We want the share of Si replaced by Pb at which SiGe (zinc blende) has a lattice parameter a of 6.3983 Å. A deviation of up to 0.0400 Å is acceptable. The calculations use AM05 in SIESTA. Only the settings 0, 25, 50, 75 and 100 % are open to us.

We begin at 75 %. The result is 6.1756 Å.

Too low so far. We cannot yet tell which way to move. The second run, at 100 %, yields 6.3834 Å. This meets the target within the tolerance. The search took two runs.